The search covers 15 crystals that contain cadmium. Goal: a minimum direct gap of 6.03 eV, within 0.20 eV. Each candidate is run separately with GLLB-SC in GPAW. These calculations used structures already relaxed with PBE. The mean atomic mass is already known for every candidate:

```
candidate	mean atomic mass (u)
CdZnS2 (Pmn2_1)	60.48
CdPbF4 (P4/mmm)	65.93
ZnCdTe2 (Pmn2_1)	108.25
CdPbSeS (P3m1)	107.66
CdSe (zinc blende)	95.69
MgCdTe2 (P-4m2)	97.98
BaCdSbF (P4/nmm)	97.62
ZnCd3Se4 (P3m1)	89.81
CdSe (wurtzite)	95.69
Cd3HgSe2S2 (Pm)	94.99
ZnCdTe2 (P6_3mc)	108.25
Mg3CdSe4 (P-43m)	62.65
CdF2 (Pbcn)	50.14
CdSnF6 (R-3)	43.14
Cd3HgTe4 (Pm)	131.03
```

In earlier results on crystals that contain cadmium, mean atomic masses and minimum direct gaps mostly move in opposite directions: a higher mean atomic mass, a smaller minimum direct gap. That guides the choice.

A first run on CdSe (wurtzite) returns a minimum direct gap of 1.37 eV.

To bring the value up, the next candidate has a lower mean atomic mass: CdSnF6 (43.14 u). It returns 7.27 eV.

The last two points suggest, on a straight line, a mean atomic mass of about 54.18 u. With 50.14 u, CdF2 is the closest remaining choice, giving 6.04 eV.

The search ends here, after three runs. This crystal is the one sought.